This search varies the biaxial strain in the (100) plane for CaNiGeH (P4/nmm) until its volume per atom comes within 0.020 Å³ of 14.799 Å³. Each run uses PBEsol in VASP 6.6.1. Runs are possible only at -1, -0.5, 0, +0.5 and +1 %.

At 0 %, the first result is 14.729 Å³. The current result is too low. It is known that stretching a crystal usually gives it more volume. This points to +1 %, which gives 14.957 Å³. A straight line through the last two runs reaches the target near +0.31 %. The nearest available setting is +0.5 %, which gives 14.842 Å³. No setting reaches 14.799 Å³ within the tolerance. 0 % and +0.5 % are neighbours, and their results bracket the target, but neither lies within the tolerance. The closest is +0.5 %, with 14.842 Å³. A straight line between the two results reaches 14.799 Å³ at about +0.31 %.